Among 11 films with (110) faces, one with an electron affinity of 4.3 eV, within 0.1 eV, was sought. Candidates were calculated one after another with HSEsol in VASP. Before these calculations, the structures were relaxed with PBEsol. Each candidate's band gap, as obtained in earlier calculations, is given in the following table.

| candidate | crystal structure | film | band gap (eV) |
|---|---|---|---|
| SrTe(110) | rock salt | 11.7 Å | 2.07 |
| GaN(110) | – | 8 Å, Ga at the surface | 0.19 |
| CdGeAs2(110) | – | 8 Å, As at the surface | 1.14 |
| ZnSe(110) | zinc blende | 17.9 Å | 2.63 |
| Rb2Ag5Br7(110) | – | 14 Å, Rb at the surface | 1.84 |
| GaB2As3(110) | Cmc2_1 | 16.1 Å | 1.37 |
| In3As2P(110) | C222_1 | 5.7 Å | 1.68 |
| K4NiPtH4(110) | P4/mmm | 8.5 Å | 1.01 |
| InP(110) | zinc blende | 12.5 Å | 1.79 |
| NaI(110) | rock salt | 4.5 Å | 4.44 |
| TlCuSe2(110) | I-42d | 6.2 Å | 0.89 |

Among films with (110) faces, a larger band gap had mostly gone with a smaller electron affinity in earlier results. The search used this as a guide, within films with (110) faces only. First, Rb2Ag5Br7(110) was calculated. Its electron affinity came out as 1.0 eV. Since the value fell short of the target, GaN(110) was chosen for its smaller band gap of 0.19 eV. Its result was 4.9 eV. From the last two points, a straight line gave about 0.44 eV for the band gap at the target. TlCuSe2(110), with 0.89 eV, was nearest among those left and gave 4.7 eV. Too high. A larger band gap was sought, and GaB2As3(110), at 1.37 eV, gave 3.8 eV. A linear estimate from the last two results placed the target near a band gap of 1.10 eV. The closest candidate left was CdGeAs2(110), at 1.14 eV, which gave 4.3 eV. The match was found here, after five runs.